The task is to find, among 11 crystals of two elements, a crystal with a minimum direct gap of 3.32 eV, within 0.10 eV. Candidates are calculated one after another with PBE+D2 in Quantum ESPRESSO. The crystal structures had been relaxed with PBE before these calculations. The mean atomic mass is already known for each candidate and is listed below.

```
candidate           mean atomic mass (u)
Si5Ge (P3m1)                          36
GeO2 (rutile)                         35
Si3Ge (R3m)                           39
GaN (NiAs type)                       42
Ga2O3 (R-3c)                          37
SnO2 (rutile)                         50
Si3Sn (R3m)                           51
Sc2O3 (R-3c)                          28
GeO2 (P6_222)                         35
Si3N4 (Fd-3m)                         20
SiSn (zinc blende)                    73
```

For crystals of two elements, earlier results indicate that a higher mean atomic mass mostly goes with a smaller minimum direct gap, and the choice of candidates is guided by this.

1. The calculation for Si3Sn, the first candidate, yields 0.28 eV.
2. Too low. We move to a lower mean atomic mass and take Si3N4, whose mean atomic mass is 20 u. The result is 3.38 eV.

Since this is within the tolerance, this crystal is the one that was looked for.